Our question concerns In2Pt (antifluorite): which share of Pt replaced by Sn yields a lattice parameter a of 6.596 Å within 0.007 Å? We proceed by running optB88-vdW calculations in SIESTA. Since calculations could be done at 0, 6.25, 12.5 and 25 % only, the question must be answered among these values.

We begin at 0 % and obtain 6.514 Å.

The first run used a setting at the end of the available range, and its result was too low. Only settings on one side therefore remain, and the next to try is 12.5 %, which gives 6.594 Å.

The result is therefore acceptable and no further runs are needed.